## Tuning the strain normal to the plane of Si (diamond) by biaxial strain in the (111) plane

The question was at which biaxial strain in the (111) plane the strain normal to the plane of Si (diamond) reached 1.09 %, within 0.10 %. I answered it with calculations using LDA in ABINIT. The set of settings open to calculation was -2.4, -1.2, +1.2 and +2.4 %, and nothing else.

I started at -1.2 %, which gave 0.56 %. Since a crystal that is stretched in a plane usually gets thinner across it and the current value was too low, the next run went to -2.4 %. That run gave 1.15 %. The result was within the tolerance, which ended the search after two runs. If one interpolates between the runs, 1.09 % exactly would fall at about -2.28 %.